Which share of Al replaced by B brings AlN (wurtzite) to the wanted lattice parameter c?

We look for the share of Al replaced by B at which the lattice parameter c of AlN (wurtzite) reaches 4.32 Å, within 0.03 Å, and answer this with PBEsol calculations in GPAW. We restrict the search to 0, 16.7, 66.7, 83.3 and 100 %, since the setup allows runs at these settings only.

We begin with a run at 16.7 %, which gives 4.84 Å. We are above the target, but one result cannot show the direction. A second run at 83.3 % gives 4.30 Å. With 4.30 Å at 83.3 %, we reach the target after two runs. By interpolation, the setting for exactly 4.32 Å is about 80.8 %.